Adjusting share of N replaced by C to reach a set mean nearest-neighbour distance for ScN (rock salt)

Runs with PBE in the unnamed plane-wave code are used to locate the share of N replaced by C at which the mean nearest-neighbour distance of ScN (rock salt) equals 2.264 Å, within 0.004 Å. Runs can be set up at 0, 25, 50, 75 and 100 %. Intermediate settings are not possible.

Run 1, at 50 %, gives 2.294 Å. Too high. One run does not show which way to go, so a second run at 25 %: 2.277 Å.

The last two runs, joined by a straight line, put the target near 6 %. At 0 %, the nearest setting, the result is 2.256 Å. Between 0 % and 25 % there is no further setting, and the target 2.264 Å lies between their results without either being within tolerance. Nearest result: 2.256 Å, from 0 %. Estimated crossing by straight line: about 10 %.